Which of 11 crystals that contain antimony has a Fermi velocity of 4.023 ×10⁵ m/s, within 0.100 ×10⁵ m/s? We calculate the Fermi velocity for one candidate at a time, with PBE in SIESTA. We already have the mean nearest-neighbour distance for all candidates from earlier calculations. They are listed below.

| candidate | mean nearest-neighbour distance (Å) |
|---|---|
| ZnSiSb2 (R3m) | 2.6307 |
| PdPtSbAs (P3m1) | 2.7026 |
| LiMgSb (half-Heusler) | 2.7846 |
| GaSb (Immm) | 2.9046 |
| GaSbN2 (P-4m2) | 2.0969 |
| Ni2BiSb (P-6m2) | 2.6057 |
| CdPdPtSb (P3m1) | 2.7554 |
| Ni2SbAs (P-6m2) | 2.4990 |
| In2SbAs (R-3m) | 2.9476 |
| SrPtSb (P-6m2) | 2.9345 |
| Cu2SbBr (R-3m) | 2.7304 |

The mean nearest-neighbour distance helps us here. In earlier results for crystals that contain antimony, crystals with a larger mean nearest-neighbour distance mostly also had a higher Fermi velocity.

The first candidate is PdPtSbAs. Its Fermi velocity comes out as 6.193 ×10⁵ m/s.

The result is too high. A crystal with a smaller mean nearest-neighbour distance should help. We choose Ni2SbAs, at 2.4990 Å, and get 5.382 ×10⁵ m/s.

Linear estimate puts the mean nearest-neighbour distance at about 2.1578 Å, so GaSbN2 (2.0969 Å) is next. It gives 3.985 ×10⁵ m/s.

With this crystal the search is complete.